Which of 12 crystals that contain arsenic has a band gap of 1.670 eV, within 0.070 eV? To answer this, candidates are calculated one after another with PBEsol in VASP 6.6.1.

For each candidate, the formation energy was already available from earlier calculations:

| candidate | formation energy (eV/atom) |
|---|---|
| TlAsO4 (I-4) | -0.98 |
| NaAsF4 (Cmmm) | -2.25 |
| Al2AsP (F-43m) | -0.50 |
| Al3AsP2 (Imm2) | -0.52 |
| Al6AsP5 (P-4m2) | -0.55 |
| SrTaNiAs2 (I-4m2) | -0.63 |
| AlGa3In2AsP5 (Cm) | -0.33 |
| SrMg2As2 (P-3m1) | -0.96 |
| Al6SbAs5 (Cm) | -0.36 |
| ZnSnAs2 (Ama2) | -0.13 |
| SrCaFe4As4 (Cmmm) | -0.59 |
| Ga5As2P2N (R3m) | -0.23 |

The next candidate was chosen using a trend from earlier results for crystals that contain arsenic: a higher formation energy mostly goes with a smaller band gap. Al6AsP5 is calculated first, with a result of 1.299 eV. Because this is too low, we move to a lower formation energy and calculate SrMg2As2, whose formation energy is -0.96 eV/atom. This gives 1.226 eV. SrMg2As2 moves the result away from the target instead of closer, so other factors besides the formation energy matter. The search goes on. Since the value is too low, the next candidate is TlAsO4, with a lower formation energy of -0.98 eV/atom. Its result is 1.668 eV. This crystal is therefore the one the search was looking for.